# Matching a target Young's modulus within crystals of space group P4/mmm

Goal: among 16 crystals of space group P4/mmm, one with a Young's modulus of 328.2 GPa, within 10.0 GPa. Candidates run one by one with PET-OMat-S in UPET 0.3.1.

Each candidate already has a calculated mean nearest-neighbour distance, listed below.

| candidate | mean nearest-neighbour distance (Å) |
|---|---|
| Al2Cu | 2.51 |
| MnAl | 2.62 |
| K3BaSe2Br | 3.29 |
| Sr2CrAgO4 | 2.24 |
| Hf2CN | 2.29 |
| Al3CdNi12 | 2.51 |
| CuGeTe2 | 2.87 |
| MnNi3Pt2 | 2.57 |
| Zr2TiNbN4 | 2.24 |
| Fe4Co5Ni | 2.44 |
| CsSnI2Br | 3.30 |
| La2MnAlO6 | 2.07 |
| BaZrGa6 | 2.99 |
| Al3InN4 | 2.01 |
| ZrAlC2 | 2.23 |
| Ba2ScTaO6 | 2.19 |

Among crystals of space group P4/mmm, a larger mean nearest-neighbour distance has mostly gone with a lower Young's modulus in earlier results. The choice follows this. Beginning with K3BaSe2Br, the result is 22.6 GPa. The value lies below the target, and a candidate with a smaller mean nearest-neighbour distance is taken: ZrAlC2 (2.23 Å), which gives 271.0 GPa. The result is too low, so Al3InN4 follows, its mean nearest-neighbour distance smaller at 2.01 Å. Result 328.5 GPa. It is within tolerance, so this is the crystal sought.